# Tuning the density of YTl (CsCl type) by share of Tl replaced by Mg

To establish the share of Tl replaced by Mg at which the density of YTl (CsCl type) equaled 4.6 g/cm³ to within 0.4 g/cm³, a series of PBEsol calculations was run in VASP 6.6.1. Only the settings 0, 33.3, 66.7 and 100 % were available for the calculations.

At 66.7 %, the initial run resulted in 5.5 g/cm³. The first value was too high. To find the direction of change, a run at 0 % was added, yielding 9.3 g/cm³.

The result moved further from the target, and the search turned to the other side, at 100 %, which gave 3.5 g/cm³. No available setting met the target. The target of 4.6 g/cm³ lay between the results for 66.7 % and 100 %, which are neighbouring settings, but neither result fell within the tolerance. The closest was 66.7 %, with 5.5 g/cm³. Linear interpolation between the two results placed the target at about 82 %.